# Selection of a crystal from crystals of two elements by its effective hole mass

Which of 10 crystals of two elements has an effective hole mass of 0.464 mₑ, within 0.060 mₑ? The effective hole mass is calculated for one candidate at a time, with PBE in FLEUR MaX-R8.1.

The minimum direct gap of each candidate, known from earlier calculations, is listed in the following table.

```json
[
  {"candidate": "YF3", "structure": "Fm-3m", "minimum direct gap (eV)": 6.072},
  {"candidate": "MgCl2", "structure": "rutile", "minimum direct gap (eV)": 4.517},
  {"candidate": "AlAs", "structure": "zinc blende", "minimum direct gap (eV)": 1.745},
  {"candidate": "BeSe", "structure": "wurtzite", "minimum direct gap (eV)": 3.954},
  {"candidate": "BaCl2", "structure": "fluorite", "minimum direct gap (eV)": 5.628},
  {"candidate": "NaBr", "structure": "rock salt", "minimum direct gap (eV)": 4.067},
  {"candidate": "ScN", "structure": "P6_3/mmc", "minimum direct gap (eV)": 1.169},
  {"candidate": "GaP", "structure": "R-3m", "minimum direct gap (eV)": 1.147},
  {"candidate": "CdS", "structure": "wurtzite", "minimum direct gap (eV)": 1.100},
  {"candidate": "GaP", "structure": "zinc blende", "minimum direct gap (eV)": 1.593}
]
```

In the earlier results for crystals of two elements, the effective hole mass was mostly larger for crystals whose minimum direct gap is larger. This trend guided the order in which candidates were examined. The first candidate is YF3, and its effective hole mass comes out as 2.521 mₑ. With the result too high, GaP (R-3m) is taken next, as its minimum direct gap of 1.147 eV is smaller. It gives 0.206 mₑ. A straight line through the last two results puts the target at a minimum direct gap of about 1.696 eV. Of the remaining candidates, AlAs comes closest with 1.745 eV, and it gives 0.226 mₑ. The last value lies below the target. Moving to a larger minimum direct gap, BeSe (3.954 eV) is calculated, and 0.447 mₑ is obtained. The target 0.464 mₑ is thereby met, so this crystal was taken as the one looked for.